## Determination of the biaxial strain in the (11-20) plane that yields a target volume per atom in Gd2O3 (P-3m1)

This study seeks the biaxial strain in the (11-20) plane that brings the volume per atom of Gd2O3 (P-3m1) to 13.93 Å³, within 0.02 Å³, by means of PBEsol calculations with VASP. In the present work, only the settings -1.6, -0.8, 0, +0.8 and +1.6 % were accessible to calculation.

We begin at +1.6 %, which gives 14.10 Å³. The value obtained so far is too high. Since stretching a crystal usually gives it more volume, the next run used +0.8 %, which gave 13.99 Å³. From a linear estimate through the last two points, the target is expected near +0.36 %. We therefore run at 0 %, the closest available setting, and obtain 13.88 Å³. With the target of 13.93 Å³ falling between the results for 0 % and +0.8 %, and no further setting available between them, the search ends without a result inside the tolerance. The nearest value, 13.88 Å³, is obtained for 0 %. By linear interpolation, the target would correspond to approximately +0.36 %.